Effect of share of As replaced by P on the band gap of Ga3SbAs2 (Imm2)

The question is at which share of As replaced by P the band gap of Ga3SbAs2 (Imm2) reaches 0.236 eV, within 0.020 eV. We answer it with PBEsol+D3 calculations in SIESTA. For this question, the choice is limited to 25, 50, 75 and 100 %, since those are the only settings at which runs are possible.

Run 1 is at 75 % and yields 0.542 eV.

Too high. One run is not enough to know which way to go, so the next run is at 50 %. It gives 0.370 eV.

The last two runs suggest, by a straight line, a setting of about 31 %. At 25 %, the closest available, the result is 0.226 eV.

That result is close enough to the target, and the search ends.